Calculations with PBE in GPAW serve to establish the strain along [0001] under uniaxial stress at which ZnSiS3 (R3c) attains a mean nearest-neighbour distance of 2.2946 Å, within 0.0004 Å. The available runs are restricted to the settings -1, 0, +1 and +2 %.

At 0 %, the first run yields 2.2973 Å. The value is too high, but one run alone does not indicate the direction of change, so a second run follows at +1 %, giving 2.2948 Å. The value is within the tolerance of the target, so the search stops here, after two runs in total.